# Protocol: selecting one of the crystals of space group P6_3/mmc by its Young's modulus

I want to find, among 15 crystals of space group P6_3/mmc, one with a Young's modulus of 206 GPa, within 10 GPa. I compute the candidates one after another with PET-OMAD-S in UPET 0.3.1.

Known values of the volume per atom, from earlier calculations, for each candidate:

```
candidate  volume per atom (Å³)
K3P                        34.1
SiGe                       21.2
Mg2HgPt                    19.2
Ti2GaB                     14.3
ScN                        13.1
AlCN2                       8.9
Ag                         16.6
KAuTe                      30.8
SrAl2Bi2                   31.5
ScAgO2                     13.5
ScInS2                     21.4
InCuO2                     13.7
SrLiP                      21.5
SrMg2                      30.4
ReB2                        9.0
```

In earlier results for crystals of space group P6_3/mmc, the ones with a larger volume per atom have mostly shown a lower Young's modulus. This guides which candidate I try next. I start with SrLiP. Its Young's modulus comes out as 84 GPa. The last value is too low. I continue with Ti2GaB, whose volume per atom of 14.3 Å³ is smaller, and get 157 GPa. I estimate with a straight line through the last two results that the target lies at a volume per atom of about 9.5 Å³. The nearest remaining candidate, ReB2 (9.0 Å³), gives 606 GPa. Linear estimate from the last two results: the target at a volume per atom near 13.7 Å³. The closest remaining candidate is InCuO2, with 13.7 Å³, and it yields 88 GPa. The linear estimate points to a volume per atom of about 12.6 Å³. I take ScN, whose volume per atom of 13.1 Å³ is nearest among the remaining ones, and get 200 GPa. The result is close enough to 206 GPa, so this crystal is my answer.